The question is which share of Zr replaced by Hf gives ZrAl3 (I4/mmm) a lattice parameter b of 5.6650 Å, within 0.0010 Å. It is answered by calculations with SevenNet-0, carried out in SevenNet 0.13.0. Calculations are available only at the following settings: 0, 25, 50, 75 and 100 %.

A first calculation at 100 % gives 5.6461 Å. The first run was made at a setting at one end of the range, and its value was too low, so only settings on one side remain. The next run therefore uses 50 %, which gives 5.6610 Å. On a straight line through the two latest runs, the target falls at about 37 %. At 25 %, the nearest setting, the value is 5.6681 Å. Neither 25 % nor 50 %, which are neighbouring settings, gives a result within the tolerance, although the target of 5.6650 Å lies between their values. The better of the pair is 25 %, giving 5.6681 Å. Interpolating linearly, the target would be met at about 36 %.